For 11 crystals that contain calcium I look for an elastic constant C12 of 85.52 GPa, allowing 3.00 GPa. The elastic constant C12 is calculated in LAMMPS 22 Jul 2025 with rigid-ion Morse, one candidate after another.

I list the mean nearest-neighbour distance of each candidate as found in earlier calculations.

| candidate | mean nearest-neighbour distance (Å) |
|---|---|
| CaTi2ZnO6 (P4/mmm) | 2.073 |
| CaTiAl2O6 (P4/mmm) | 1.980 |
| CaZn3O4 (P-43m) | 2.020 |
| CaZn2O3 (I4/mmm) | 2.081 |
| Sr4CaO5 (I4/m) | 2.477 |
| CaSnO3 (R-3) | 2.084 |
| BaCaSn2O6 (P4mm) | 2.180 |
| SrCaZr2O6 (P4/mmm) | 2.239 |
| Ba7CaZr8O24 (Pm-3m) | 2.265 |
| Sr2CaO3 (P-3m1) | 2.491 |
| BaCaTi2O6 (Fm-3m) | 2.129 |

The choice is guided by a trend seen earlier for crystals that contain calcium. Where the mean nearest-neighbour distance is larger, the elastic constant C12 is mostly lower.

1. Beginning with CaZn2O3, I get 94.30 GPa.
2. Since the result lies above the target, I choose a candidate with a larger mean nearest-neighbour distance. It is BaCaTi2O6 (2.129 Å), and the result is 126.85 GPa.
3. Contrary to the rule of thumb, BaCaTi2O6 lands further from the target. The mean nearest-neighbour distance evidently does not decide everything, and the search goes on. Since the result lies above the target, I choose a candidate with a larger mean nearest-neighbour distance. It is Ba7CaZr8O24 (2.265 Å), and the result is 82.44 GPa.
4. A linear estimate from the last two results places the target near a mean nearest-neighbour distance of 2.256 Å. The closest remaining candidate is SrCaZr2O6 (2.239 Å). It gives 68.58 GPa.
5. The result for SrCaZr2O6 moved away from the target, against the rule of thumb, so mean nearest-neighbour distance is not all that counts. I continue the search. To bring the value up I take BaCaSn2O6, whose mean nearest-neighbour distance of 2.180 Å is smaller. It yields 87.32 GPa.

The search is complete after five runs, since this is the crystal sought.